This search asks at which biaxial strain in the (0001) plane the density of Sr2TlAsI2 (P-6m2) reaches 5.12 g/cm³, within 0.01 g/cm³. PET-MAD-S 1.6 calculations in UPET answer it. Runs exist only at the following settings: 0, +0.75, +1.5 and +2.25 %.

Starting at 0 %, the calculation gives 5.17 g/cm³. The current value is too high, and stretching a crystal usually lowers its density. The search therefore continues with +1.5 %, where it finds 5.07 g/cm³. Drawing a straight line through the last two results, we expect the target at about +0.75 %. The run at +0.75 %, the nearest option, yields 5.12 g/cm³. The result is close enough to the target, and no further run is needed.

All runs mentioned above appear in the table below, from first to last.

| strain (%) | density (g/cm³) |
|---|---|
| 0 | 5.17 |
| 1.5 | 5.07 |
| 0.75 | 5.12 |